Finding the biaxial strain in the (100) plane that gives AgInTe2 (I-42d) the mean nearest-neighbour distance I want

Which biaxial strain in the (100) plane brings the mean nearest-neighbour distance of AgInTe2 (I-42d) to 2.798 Å, within 0.001 Å, can be answered with r2SCAN+SOC calculations in the unnamed plane-wave code, and that is what was done here. The calculations can only be done at -2.4, -1.6, -0.8 and 0 %, not at values in between.

Starting at 0 %, the calculation yields 2.803 Å. Because stretching a crystal usually moves its atoms apart, a result that is too high points toward -1.6 %. Running that setting gives 2.793 Å. A linear estimate from the last two results points to roughly -0.80 %. Running at -0.8 %, the nearest setting to that, gives 2.798 Å. The result is within the tolerance, which ends the search after three runs.